Matching a wanted volume per atom across crystals that contain oxygen

The search covers 10 crystals that contain oxygen and looks for a volume per atom of 14.3 Å³, allowing 0.2 Å³. Candidates are calculated singly with PET-MAD-S 1.6, using UPET.

The table below gives the mean atomic mass of each candidate, which is available before the search begins.

| candidate | structure | mean atomic mass (u) |
|---|---|---|
| Na2WO4 | spinel | 41.97 |
| ZrHf2Pb3O9 | P4/mmm | 80.92 |
| Li2MoGeO6 | R-3 | 27.85 |
| NiCu2O4 | I4_1/a | 35.68 |
| MgGa2SiO6 | P-6m2 | 28.78 |
| LaAlO3 | I4/mcm | 42.78 |
| ZrTiO4 | P2_12_12 | 33.85 |
| LiBiO3 | R-3c | 52.78 |
| NaCNO | R3m | 16.25 |
| RbOs2O6 | Fd-3m | 62.44 |

In earlier results for crystals that contain oxygen, crystals whose mean atomic mass is higher mostly have a volume per atom that is larger, which serves as a guide for the selection. Beginning with NaCNO, the workflow obtains a volume per atom of 13.9 Å³. The result falls short of the target, so the search moves to Li2MoGeO6, whose mean atomic mass of 27.85 u is higher. It gives 9.4 Å³. Here the rule of thumb fails: Li2MoGeO6 moves the result away from the target, showing that the mean atomic mass alone does not determine it. The workflow continues with another candidate. Since the result lies below the target, a crystal with a higher mean atomic mass is taken next: ZrHf2Pb3O9, at 80.92 u, which gives 14.2 Å³. This crystal satisfies the target within the tolerance, which ends the search after three runs.